This study seeks the pressure that brings the lattice parameter a of Ge3Sn3As8 (R-3m) to 7.99 Å, within 0.01 Å, by means of PBE calculations with the unnamed plane-wave code. The set of settings at which runs were possible comprises 0, 0.5, 1 and 2 GPa and no others.

An initial calculation at 1 GPa yields 8.03 Å. The current value is too high. As pressure usually shortens the lattice parameters, the appropriate next setting is 2 GPa, for which the calculation returned 7.99 Å. This falls within the tolerance, and the search is accordingly concluded.